Tuning the transverse strain of MgZnO2 (Pmc2_1) by strain along [100] under uniaxial stress

Aim: the strain along [100] under uniaxial stress that brings the transverse strain of MgZnO2 (Pmc2_1) to −0.53 %, within 0.07 %. Method: rigid-ion Morse in LAMMPS. My calculations are restricted to the settings -1.6, -0.8, +0.8 and +1.6 %, so I cannot evaluate any value in between.

At +1.6 %, the first calculation yields −0.71 %. So far the value is too low. It is known that a crystal that is stretched in one direction usually shrinks across it. I therefore choose −0.8 % as the next setting and obtain 0.34 %. The results at −0.8 % and +1.6 % bracket the target. Next I take +0.8 %, between the two, with a result of −0.34 %. Result of the search: no setting qualifies. The target of −0.53 % sits between the values from +0.8 % and +1.6 %, two neighbouring settings, and both miss the tolerance. The best I have is +1.6 %, at −0.71 %. A straight line through both results crosses −0.53 % at about +1.21 %.